The aim is the biaxial strain in the (0001) plane at which Pt2SnS6 (P-31m) has a minimum direct gap of 1.474 eV, to within 0.030 eV. Calculations use HSE06@PBE in GPAW. Before these calculations, all structures had been relaxed with PBE+D3(BJ). Runs are restricted to -2, -1, 0, +1 and +2 %, and the search is confined to these settings.

The search begins at 0 %, with a result of 1.605 eV. That is too high, and one run does not show which way to go, so a second run follows at +1 %. It gives 1.457 eV.

This is within the tolerance. The search is complete after two runs. Between the runs, interpolation puts exactly 1.474 eV at about +0.89 %.